# Which biaxial strain in the (001) plane gives Zr3HfO8 (Amm2) the wanted minimum direct gap

The question is at which biaxial strain in the (001) plane the minimum direct gap of Zr3HfO8 (Amm2) reaches 4.946 eV, within 0.010 eV. I answered it with r2SCAN calculations in VASP. These runs start from structures that had already been relaxed with PBE. Only -3, -2, -1 and 0 % are available as settings for the runs.

The first run, at -3 %, gives 4.984 eV. The opening run was at the limit of the settings and gave too high a value. All other settings are therefore on the same side, and -2 % came next. It returned 4.914 eV. Neither -3 % nor -2 % gets within the tolerance of the target value 4.946 eV, although the target lies between their results and no setting lies between them. -2 % is nearer, at 4.914 eV. Linear interpolation between the two gives about -2.5 %.